For NbWMoSi6 (Imm2), the pressure is sought at which the lattice parameter b equals 7.9606 Å within 0.0040 Å. All runs use PBE in CP2K 2026.2. Runs exist for 0, 2, 4 and 8 GPa only.

A first calculation at 4 GPa returns 7.9413 Å. The value so far is too low. Since pressure usually shortens the lattice parameters, the next setting is 2 GPa, on the side this points to. It gives 7.9628 Å.

The search is complete after two runs, since the result lies within the tolerance. Interpolation between the runs places an exact 7.9606 Å at roughly 2.20 GPa.